This report follows a search among 13 crystals of space group C2/m. The target is a formation energy of -0.9706 eV/atom within 0.0500 eV/atom, and we calculate each candidate with PET-OMAD-S+D3(BJ) in UPET.

The following table gives the known mean atomic mass for each candidate.

```
candidate,mean atomic mass (u)
NbAs2,80.9
Li5AgCl6,29.6
Y2Sc3GaN6,38.9
Cd3Bi2S2Cl8,73.5
BiSbTeSe2,123.3
Sc2AlInN4,36.0
Y2Sc3AlN6,35.3
MoSeS,69.0
Zn3Bi2S2Cl8,64.1
Sc3AlN4,27.2
Sr2MgB2S6,37.6
CaMg2Cl6,33.5
K2ICl,60.1
```

The choice follows a trend from earlier results for crystals of space group C2/m: where the mean atomic mass is higher, the formation energy is mostly higher.

1. First we calculate Sr2MgB2S6 and obtain -1.3687 eV/atom.
2. To bring the value up, we take K2ICl, a crystal with a higher mean atomic mass of 60.1 u. The result is -1.9153 eV/atom.
3. Against the rule of thumb, K2ICl takes us further from the target. The mean atomic mass is clearly not all that counts, and we go on. To bring the value up, we take BiSbTeSe2, a crystal with a higher mean atomic mass of 123.3 u. The result is -0.2394 eV/atom.
4. To bring the value down, we take NbAs2, a crystal with a lower mean atomic mass of 80.9 u. The result is -0.6115 eV/atom.
5. We are above the target and move to a lower mean atomic mass: Zn3Bi2S2Cl8, at 64.1 u, yields -0.9727 eV/atom.

With this result the crystal matches -0.9706 eV/atom, and the search stops after five runs.